## A search of crystals that contain oxygen for a given lattice thermal conductivity at 300 K

The target is a lattice thermal conductivity at 300 K of 11.8 W/(m K), within 0.9 W/(m K), among 11 crystals that contain oxygen. Calculations with r2SCAN in the unnamed plane-wave code were done for one candidate at a time. Values of the Debye temperature from earlier calculations are available for all the candidates and are listed in the table.

<table>
<tr><th>candidate</th><th>elastic Debye temperature (K)</th></tr>
<tr><td>Mg2ZnCdO4 (P3m1)</td><td>401.4</td></tr>
<tr><td>MgIn2O4 (spinel)</td><td>472.7</td></tr>
<tr><td>Si3GeO8 (C2/m)</td><td>1061.7</td></tr>
<tr><td>NaTaO3 (R3c)</td><td>490.6</td></tr>
<tr><td>LiAlO2 (P4_12_12)</td><td>691.8</td></tr>
<tr><td>CaWO4 (I4_1/a)</td><td>354.5</td></tr>
<tr><td>BaWO4 (I4_1/a)</td><td>264.9</td></tr>
<tr><td>Mg2SnO4 (Pbam)</td><td>631.6</td></tr>
<tr><td>ZrHfGe2O8 (I-4)</td><td>571.3</td></tr>
<tr><td>Ba2TaAlO6 (Fm-3m)</td><td>527.7</td></tr>
<tr><td>Mg2SnO4 (Imma)</td><td>582.7</td></tr>
</table>

Previous results indicate that, for crystals that contain oxygen, those with a higher Debye temperature tend to have a higher lattice thermal conductivity at 300 K as well. I used this to select the candidates.

For the first candidate, Ba2TaAlO6, the lattice thermal conductivity at 300 K is 8.7 W/(m K).

The result falls short of the target, so Mg2SnO4 (Imma) was chosen for its higher Debye temperature (582.7 K). It gives 23.9 W/(m K).

A linear estimate based on the last two results suggests a Debye temperature of about 538.9 K. Of the remaining crystals, ZrHfGe2O8 (571.3 K) lies nearest to this, and its result is 11.3 W/(m K).

The result is within the tolerance of the target, which means this is the crystal being looked for. The search took three runs.